Which of 13 crystals of three elements has a maximum zone-centre phonon frequency without LO shift of 107.54 cm⁻¹, within 20.00 cm⁻¹? We answer this by calculating one candidate at a time with r2SCAN in VASP. The following table gives, for each candidate, the mean nearest-neighbour distance as found in earlier calculations.

| candidate | structure | mean nearest-neighbour distance (Å) |
|---|---|---|
| SrP2C | R-3m | 2.007 |
| LaTiO3 | cubic perovskite | 2.130 |
| Si4GeC3 | P-43m | 1.995 |
| Cs2PdF6 | Fm-3m | 2.207 |
| Cs2SiF6 | Fm-3m | 2.031 |
| ZrPbN2 | R-3m | 2.367 |
| Mg3ZnS4 | Pm-3m | 2.581 |
| CdPbSe2 | R-3m | 2.921 |
| KHgSb | P6_3/mmc | 3.129 |
| Y2Ga3N5 | Immm | 2.177 |
| NiSi3P4 | I-42m | 2.195 |
| SnPbTe2 | R-3m | 3.211 |
| Cd2SeS | P-6m2 | 2.788 |

To guide the choice, we rely on a trend seen in earlier results for crystals of three elements: where the mean nearest-neighbour distance is larger, the maximum zone-centre phonon frequency without LO shift is mostly lower.

The first candidate is ZrPbN2. Its maximum zone-centre phonon frequency without LO shift comes out as 556.53 cm⁻¹.

The result is above the target. We therefore choose a candidate with a larger mean nearest-neighbour distance, namely CdPbSe2 (2.921 Å), and obtain 155.61 cm⁻¹.

The last two results, on a straight line, point to a mean nearest-neighbour distance of roughly 2.987 Å. Among those left, KHgSb is closest (3.129 Å). Result: 127.11 cm⁻¹.

The search is complete: this is the crystal we were after, found after three runs.